Screening crystals that contain lanthanum by degree of spin polarisation near the Fermi level

A degree of spin polarisation near the Fermi level of 98 % is wanted, within 4 %. The candidates are 10 crystals that contain lanthanum. Each is calculated in turn, with r2SCAN in VASP 6.6.1. Relaxation of the structures was done beforehand, with PBE.

For each candidate, the mean atomic mass is known in advance. The values are as follows.

```json
[
  {"candidate": "La2TiVO6", "structure": "P4/mmm", "mean atomic mass (u)": 47.26},
  {"candidate": "LaCrSO2", "structure": "P4/mmm", "mean atomic mass (u)": 50.99},
  {"candidate": "KLaRu2O6", "structure": "P4/mmm", "mean atomic mass (u)": 47.61},
  {"candidate": "LaScCrGa6", "structure": "F-43m", "mean atomic mass (u)": 72.69},
  {"candidate": "LaOs3Pb2", "structure": "P6/mmm", "mean atomic mass (u)": 187.33},
  {"candidate": "NaLaVO4", "structure": "I4mm", "mean atomic mass (u)": 39.55},
  {"candidate": "LaNdCrGa6", "structure": "F-43m", "mean atomic mass (u)": 83.72},
  {"candidate": "LaFe3Sn2", "structure": "P6/mmm", "mean atomic mass (u)": 90.64},
  {"candidate": "La2MnFeO6", "structure": "Fm-3m", "mean atomic mass (u)": 48.46},
  {"candidate": "LaMnSbO", "structure": "P4/nmm", "mean atomic mass (u)": 82.90}
]
```

Among crystals that contain lanthanum, a higher mean atomic mass has mostly been found together with a lower degree of spin polarisation near the Fermi level. The choice of candidates is guided by this.

The search begins with KLaRu2O6. It gives 62 %. This is too low. So a crystal with a lower mean atomic mass is taken next: NaLaVO4, with 39.55 u. It gives 99 %. With this crystal, the search is complete after two runs.